### The maximum zone-centre phonon frequency without LO shift of crystals that contain hafnium: a targeted screening

Among 11 crystals that contain hafnium, we seek one whose maximum zone-centre phonon frequency without LO shift equals 339.61 cm⁻¹ within 20.00 cm⁻¹, evaluating the candidates one after another with PET-OMat-S in UPET.

Values of the volume per atom from earlier calculations are available for all candidates and appear in the table that follows.

```
candidate           volume per atom (Å³)
Hf3NbFe8 (P3m1)                     13.7
HfCrN2 (Pmm2)                       10.0
HfW2 (cubic Laves)                  18.4
ZrHfTaN3 (P2_1/m)                   11.5
ZrHfSiSe6 (P3m1)                    21.6
Hf2WSiO8 (Imm2)                     11.4
Zr3HfCN3 (Amm2)                     12.3
Hf2Si3Ge (C2)                       16.7
HfTi2Si3 (Cmmm)                     15.8
HfSi5N8 (I-4)                       10.7
HfWN2 (P-3m1)                       11.0
```

Since earlier results for crystals that contain hafnium show a larger volume per atom mostly accompanying a lower maximum zone-centre phonon frequency without LO shift, the search among them relied on this tendency. For the first candidate, Hf2WSiO8, the calculation gives 805.61 cm⁻¹. With the result too high, the search moves to HfW2, whose volume per atom of 18.4 Å³ is larger, and obtains 267.58 cm⁻¹. Following a linear estimate of about 17.5 Å³ for the volume per atom, we choose Hf2Si3Ge, the closest remaining candidate at 16.7 Å³, and obtain 334.75 cm⁻¹. Its value matches the target of 339.61 cm⁻¹ within the tolerance, so this crystal is the one the search was looking for.